Here we search among 10 crystals that contain magnesium for a shear modulus of 32 GPa. A result within 2 GPa counts as a match. We calculate the candidates one after another with PBEsol in VASP 6.6.1.

The following table gives one value per candidate: its volume per atom, as found in earlier calculations.

| candidate | volume per atom (Å³) |
|---|---|
| MgSiP2 (I-42d) | 20.71 |
| Rb2MgZnH6 (Fm-3m) | 12.61 |
| MgCO3 (R-3c) | 9.28 |
| Mg4CdO5 (Immm) | 10.20 |
| MgInHC (P4/mmm) | 12.55 |
| MgAl3Si8 (R-3m) | 17.66 |
| Mg3In (Cu3Au type) | 22.06 |
| MgTi2O4 (spinel) | 10.70 |
| K2MgH4 (I4/mmm) | 15.26 |
| Mg3CdTeSeS2 (Pmm2) | 26.35 |

Let us use what is already known about crystals that contain magnesium. For these crystals, earlier results show that a larger volume per atom mostly comes with a lower shear modulus, and this helps us decide which candidate to try.

First we take Mg3In, for which the shear modulus is 21 GPa. Since the value is too low, a crystal with a smaller volume per atom is chosen next. This is MgSiP2, with 20.71 Å³, and it gives 32 GPa. This matches the target of 32 GPa, so this crystal is the one we were looking for. The search took two runs.